The question here is at which pressure the minimum direct gap of GeCl3 (R-3) reaches 7.137 eV, within 0.010 eV. Calculations with evGW0@r2SCAN in VASP are used to answer it. The calculations were performed on crystal structures previously relaxed with HSE06+D3. The available settings are limited to 0, 1, 2, 3 and 4 GPa, and no runs are possible between or beyond them.

Starting at 4 GPa, the calculation gives 6.883 eV. The starting setting sat at the edge of what is available, and the value it produced is too low. That leaves only settings on one side. Running 3 GPa next gives 6.894 eV. That step was in the right direction but too short. We go further, to 2 GPa, which gives 6.915 eV. The result moved toward the target but did not reach it. Continuing in the same direction, the run at 0 GPa gives 7.132 eV. This is within the tolerance, so the search ends here after four runs.